The biaxial strain in the (001) plane at which In3Sb3Te8Se (Cm) has the wanted density

Which biaxial strain in the (001) plane puts the density of In3Sb3Te8Se (Cm) at 6.651 g/cm³, within 0.007 g/cm³? Calculations with PBE+D3(BJ) in VASP settle it. Runs are only available at -1.6, -0.8, 0, +0.8 and +1.6 %.

I started at 0 % and got 6.610 g/cm³. Stretching a crystal usually lowers its density. With the current value too low, that points to −1.6 %, and the run there gives 6.693 g/cm³.

The last two runs, joined by a straight line, put the target near −0.79 %. The closest available, −0.8 %, gives 6.647 g/cm³. Close enough to 6.651 g/cm³, so that ends the search after three runs.